The question for AlIn2N3 (P-3m1) is which pressure puts its lattice parameter c at 7.83 Å, allowing 0.01 Å either way. We find out with PBE calculations in VASP. Calculations were possible only at 0, 2, 4 and 8 GPa.

At 8 GPa, the first calculation gives 7.78 Å.

The value so far is too low. Since pressure usually shortens the lattice parameters, the next setting should lie on the side that corrects this, so we try 4 GPa, which gives 7.82 Å.

That is close enough to the target of 7.83 Å, and the search stops after two runs.